Which of 12 crystals of two elements has a band gap of 1.25 eV within 0.10 eV? To answer this, candidates were calculated one after another using r2SCAN+D3(BJ) as implemented in VASP.

Known values of mean atomic mass for the candidates are collected in the table below.

```
candidate,structure,mean atomic mass (u)
InSb,wurtzite,118.29
CdS,rock salt,72.23
MoO2,fluorite,42.65
PbP,P-3m1,119.09
SiS2,Ibam,30.74
As2Se3,Pnma,77.35
Sb4Se3,R-3m,103.42
V2Se,P4/nmm,60.29
MnS2,P-1,39.69
YCl,wurtzite,62.18
LuH2,fluorite,59.00
SiC,wurtzite,20.05
```

For crystals of two elements, earlier calculations indicate that the band gap is mostly smaller where the mean atomic mass is higher. This relation informed the order in which candidates were examined. We began with As2Se3, obtaining a band gap of 0.88 eV. The value lies below the target. The next candidate, V2Se, has a lower mean atomic mass of 60.29 u and yields 0.00 eV. That V2Se lies further from the target than expected shows that the mean atomic mass is not all that matters. Being below the target, this result points to a lower mean atomic mass. SiC, with 20.05 u, was therefore calculated next and gives 2.64 eV. The last two results, connected by a straight line, point to a mean atomic mass of around 41.24 u. Of those remaining, MoO2 lies nearest at 42.65 u and yields 1.30 eV. This crystal meets the requirement, and no further candidates were examined.